The aim is to find the pressure at which H8C14N (C2/c) has a band gap of 1.781 eV, within 0.006 eV. The band gap is calculated with non-SCC DFTB+LJ in DFTB+. Structural relaxation was done separately, with rVV10, before these calculations. Calculations are available only at 0, 1.5, 3, 4.5 and 6 GPa.

The first run, at 4.5 GPa, gives 1.736 eV.
This is too low, and one run does not show in which direction to go, so a second run is made at 6 GPa. It gives 1.725 eV.
The last two runs, joined by a straight line, point to about -1.6 GPa. At 0 GPa, the nearest available setting, the result is 1.835 eV.
From a linear estimate through the last two points, the target lies at about 2.9 GPa. The run at the nearest available setting, 3 GPa, gives 1.769 eV.
Since the results at 0 GPa and 3 GPa bracket the target, a run at 1.5 GPa follows. It gives 1.797 eV.
Between the adjacent settings 1.5 GPa and 3 GPa the result crosses 1.781 eV, but neither run is within the tolerance. Of the two, 3 GPa comes closest with 1.769 eV. Interpolating linearly, the target would be reached near 2.4 GPa.